Sought: one of 11 crystals that contain molybdenum with a formation energy of -0.992 eV/atom, within 0.080 eV/atom. Candidates are calculated one at a time with PBEsol in Quantum ESPRESSO 7.5. Earlier calculations provide the mean nearest-neighbour distance listed below for each candidate.

| candidate | structure | mean nearest-neighbour distance (Å) |
|---|---|---|
| Ti2MoN3 | P-3m1 | 2.10 |
| Nb4MoCN4 | P3m1 | 2.19 |
| W2MoSi3Ge3 | I4mm | 2.61 |
| TaMoCN | R3m | 2.13 |
| TaWMo3N5 | P3m1 | 2.16 |
| Mo2AsP | Pmm2 | 2.47 |
| Li2HfMoO4 | P-6m2 | 2.07 |
| V2WMoO10 | P-4 | 1.73 |
| Hf2WMoN4 | P-6m2 | 2.17 |
| NbCo2Mo | P4mm | 2.49 |
| VMo2N3 | P6_3/mmc | 2.10 |

Among crystals that contain molybdenum, those with a larger mean nearest-neighbour distance have mostly had a higher formation energy in earlier results, and the search uses this. First candidate: Ti2MoN3. Its formation energy comes out as -1.429 eV/atom. The result lies below the target, so Nb4MoCN4 is tried next, as its mean nearest-neighbour distance is larger (2.19 Å). It gives -1.012 eV/atom. That is close enough to the target, and this crystal is the one looked for.